We look for the biaxial strain in the (0001) plane at which Ge2SnPbTe5 (P3m1) has a volume per atom of 30.61 Å³. A deviation of up to 0.03 Å³ is accepted. The calculations use rev-vdW-DF2 in VASP. The available settings are limited to -1, 0, +1 and +2 %.

At 0 %, the first run gives 30.27 Å³. At this point the value is too low. The relevant fact is that stretching a crystal usually gives it more volume. This points to +2 % as the next setting. The run gives 30.61 Å³. This value is close enough to 30.61 Å³. The search ends after two runs.